Goal: find one of 14 crystals that contain iridium with a density of 18.659 g/cm³, within 0.500 g/cm³. Candidates are calculated one by one with r2SCAN in VASP.

Candidates and their known mean atomic mass:

```
candidate     structure  mean atomic mass (u)
TiTaNbIr9          P4mm                170.98
HfTaIr6          P4/mmm                189.09
Ti4Ni3IrSi4          Pm                 56.01
Ir4SiGe            R-3m                144.93
Ca2IrO4            Cmce                 48.05
IrMo               R-3m                144.09
IrMo3O8            P2/m                 50.67
IrGe               Pnma                132.43
TiAlIr4           F-43m                140.62
AlIr3        Cu3Au type                150.91
MgIr2Ge         Heusler                120.34
Cu3Ir        Cu3Au type                 95.71
Al4CuIr            Pmmn                 60.62
IrSi               Pnma                110.15
```

The choice follows a trend seen in earlier results for crystals that contain iridium. When the mean atomic mass is higher, the density is mostly higher too. The search begins with Ti4Ni3IrSi4, which gives 6.950 g/cm³. This is too low. So a crystal with a higher mean atomic mass is next: TiTaNbIr9, with 170.98 u. It gives 19.303 g/cm³. A straight line through the last two results puts the target at a mean atomic mass of about 164.99 u. Among those left, AlIr3 comes nearest (150.91 u). It gives 17.738 g/cm³. No crystal was found. The mean atomic mass of the wanted crystal is expected to lie between 150.91 u and 170.98 u, given the results and the rule that guided the search. None of the remaining candidates falls there. The nearest value came from TiTaNbIr9: 19.303 g/cm³. The search used three runs in total.